Goal: among 9 crystals that contain zinc, find one with a band gap of 0.787 eV, within 0.060 eV. Band gap is calculated one candidate at a time with PBE in CP2K 2026.2. Mean nearest-neighbour distance of the candidates, from earlier calculations:

| candidate | mean nearest-neighbour distance (Å) |
|---|---|
| CaZnGe2O6 (P4/mmm) | 2.03 |
| ZnSnO2 (P-4m2) | 2.12 |
| Zn3Cd4Se7 (Imm2) | 2.56 |
| Zn2CdS3 (P3m1) | 2.39 |
| ZrZn2Al (P4/mmm) | 2.86 |
| Nb2ZnCdS7 (C2) | 2.31 |
| ZnSnAsP (R3m) | 2.50 |
| CaZnO2 (P3m1) | 2.08 |
| Zn2P2O7 (C2/m) | 1.64 |

Among crystals that contain zinc, earlier results link a larger mean nearest-neighbour distance to a smaller band gap in most cases. The search uses this to pick the next candidate. ZrZn2Al is run first and gives 0.000 eV. The result is below target, so Zn3Cd4Se7, with a smaller mean nearest-neighbour distance of 2.56 Å, is next. It gives 0.574 eV. Linear estimate: mean nearest-neighbour distance near 2.45 Å. ZnSnAsP, at 2.50 Å, is nearest among those left and gives 0.000 eV. Against expectation, ZnSnAsP lands further from the target. So mean nearest-neighbour distance is not the only factor. Result too low. Next candidate Nb2ZnCdS7, mean nearest-neighbour distance 2.31 Å, smaller than before. Result 0.783 eV. Match found after four runs: this is the crystal that was sought.